We sought, among 13 crystals of three elements, a crystal with a maximum zone-centre phonon frequency without LO shift of 94.6 cm⁻¹, within 20.0 cm⁻¹. The maximum zone-centre phonon frequency without LO shift was calculated for one candidate at a time with rSCAN in VASP 6.6.1. For all candidates, the mean atomic mass is available beforehand, as listed below.

| candidate | mean atomic mass (u) |
|---|---|
| CaSnO3 (cubic perovskite) | 41.36 |
| Mg3HgS4 (P-4m2) | 50.22 |
| YScN2 (P4/mmm) | 40.47 |
| TlPbI3 (cubic perovskite) | 158.46 |
| SrHfO3 (cubic perovskite) | 62.82 |
| BaSnO3 (cubic perovskite) | 60.81 |
| HfPtSi (half-Heusler) | 133.89 |
| HfSiC2 (P3m1) | 57.65 |
| InBP2 (P-4m2) | 46.89 |
| Al2SbAs (P-4m2) | 62.66 |
| ScAlN2 (P4/mmm) | 24.99 |
| SrSnO3 (cubic perovskite) | 50.87 |
| HfPtGe (half-Heusler) | 148.73 |

The choice of the next candidate draws on earlier results for crystals of three elements, in which a higher mean atomic mass was mostly accompanied by a lower maximum zone-centre phonon frequency without LO shift. We began with YScN2, obtaining a maximum zone-centre phonon frequency without LO shift of 534.8 cm⁻¹. Since the result is too high, a candidate with a higher mean atomic mass was selected, namely HfPtSi (133.89 u), which gives 261.6 cm⁻¹. The value lies above the target. The next candidate, TlPbI3, has a higher mean atomic mass of 158.46 u and yields 90.7 cm⁻¹. This is the crystal sought, identified after three runs.